We're searching for the biaxial strain in the (100) plane that gives LuNbP2I2 (Pm) a density of 6.12 g/cm³, plus or minus 0.02 g/cm³, by running PBE+D3(BJ) in GPAW at several settings. The set of possible runs is limited to 0, +1.5, +3 and +4.5 %.

So first we try +4.5 %. That gives 5.72 g/cm³. The value so far is too low. We know that stretching a crystal usually lowers its density, so the next setting should lie on the side that corrects this. That points to +3 %, which gives 5.84 g/cm³.

Using a straight line through the two latest runs, we'd expect the target at about -0.5 %. We run the nearest setting, 0 %, and get 6.11 g/cm³. That's close enough to 6.12 g/cm³: 0 % gives 6.11 g/cm³, and we needed three runs.